Let's find the biaxial strain in the (001) plane at which the volume per atom of SrRuO3 (I4/mcm) hits 12.01 Å³, within 0.02 Å³. We use VASP with PBEsol for each run. The settings we can run are -1.5, -0.75, 0, +0.75 and +1.5 %, and those are the only ones available to us.

The first run is at 0 %, and it gives 11.92 Å³. Here the physics tells us where to go: stretching a crystal usually gives it more volume. Our value is too low, so we step to +0.75 % and get 12.02 Å³. So +0.75 % does it, with 12.02 Å³. We got there in two runs. Interpolating between the runs, the value of exactly 12.01 Å³ would sit at about +0.675 %.